### Step by step: choosing the share of Ge replaced by Al for a wanted mean nearest-neighbour distance in Hf2Ge (I4/mcm)

In this example, the question is at which share of Ge replaced by Al the mean nearest-neighbour distance of Hf2Ge (I4/mcm) reaches 2.776 Å, within 0.004 Å. To answer it, we run calculations with PBEsol in VASP. In this tutorial, the only settings we can run are 0, 25, 50, 75 and 100 %.

The first calculation, at 75 %, gives 2.765 Å. Too low so far. One run is not enough to tell the direction, so the next calculation is at 50 %, giving 2.761 Å. That moved away from the target. We therefore switch to the other side and try 100 %, which gives 2.785 Å. No setting gives a result within the tolerance. The two neighbours 75 % and 100 % have results on either side of the target of 2.776 Å, and 100 % is the closer of them with 2.785 Å. A straight line between the two results would meet the target at about 89 %.

All of the runs discussed so far are collected in the following table, from first to last.

| share replaced (%) | mean nearest-neighbour distance (Å) |
|---|---|
| 75 | 2.765 |
| 50 | 2.761 |
| 100 | 2.785 |